Screening of crystals that contain calcium for a chosen formation energy

Among 13 crystals that contain calcium, I searched for one whose formation energy is -2.431 eV/atom to within 0.090 eV/atom. Each candidate was calculated separately with LDA in SIESTA.

For each candidate, the mean nearest-neighbour distance from earlier calculations is as follows.

```
candidate	structure	mean nearest-neighbour distance (Å)
Ca2TaBiO6	P4/mmm	2.19
Ca2N	R-3m	2.37
CaGe2	CdI2 type	2.67
CaSeO4	P6_222	1.80
CaMg2AsN	P4/mmm	2.32
CaCuP	P6_3/mmc	2.52
Ca4As2S	P3m1	2.69
SrCaAsI	Pmm2	2.87
CaCuSe2	P4/mmm	2.56
CaWO4	I4_1/a	1.89
SrCaZr2O6	I-42m	2.15
CaSnO3	P4mm	2.08
SrCaRu2O6	Amm2	2.05
```

I guide the choice by a trend seen in earlier results for crystals that contain calcium: those with a larger mean nearest-neighbour distance mostly have a higher formation energy. Starting candidate: CaCuSe2, result -0.906 eV/atom. The result is above the target. Next came CaSnO3, with a smaller mean nearest-neighbour distance of 2.08 Å, which gave -2.424 eV/atom. That matches the target of -2.431 eV/atom within the tolerance, so this is the crystal I was after.